One by one, 12 crystals of space group R3m can be calculated with PBEsol in GPAW. The question is which of them has an effective hole mass of 0.250 mₑ, within 0.050 mₑ. Each candidate's minimum direct gap has been calculated before. The values are as follows.

| candidate | minimum direct gap (eV) |
|---|---|
| Na2Li2TeSe | 2.08 |
| YAgTeS | 1.56 |
| NaBiSe2 | 1.55 |
| NaPCO | 3.21 |
| ZnAlSbTe | 1.12 |
| Cs2TeBr3Cl3 | 2.47 |
| VGaC2 | 1.39 |
| K2TeBr3Cl3 | 2.37 |
| KPCO | 3.55 |
| MgZnSeS | 1.88 |
| HfZnP2 | 1.43 |
| CsIO3 | 2.36 |

Within crystals of space group R3m, earlier results link a larger minimum direct gap to a larger effective hole mass in most cases. That link steers the choice.

The search starts with CsIO3, whose effective hole mass turns out to be 0.808 mₑ. The result lies above the target. We move to a crystal with a smaller minimum direct gap, YAgTeS (1.56 eV), and get 0.232 mₑ. This is the crystal the search was looking for, found after two runs.